Control of the volume per atom of GaInAs2 (Cm) through the biaxial strain in the (001) plane

At what biaxial strain in the (001) plane does the volume per atom of GaInAs2 (Cm) come to 24.85 Å³, within 0.05 Å³? Calculations with PET-MAD-S 1.6 in UPET 0.3.1 provide the answer. I could run the calculations only at the following settings: -3, -2, -1 and 0 %.

At 0 %, the first calculation yielded 25.53 Å³. It is known that stretching a crystal usually gives it more volume. Because the current value was too high, this pointed to -1 % as the next setting, and the run there gave 25.18 Å³. From a straight line through the previous two runs, I estimated about -1.9 %. The nearest setting available was -2 %, where the value came out as 24.83 Å³. Since this value lies within the tolerance, no further runs were needed, and the search took three runs in total.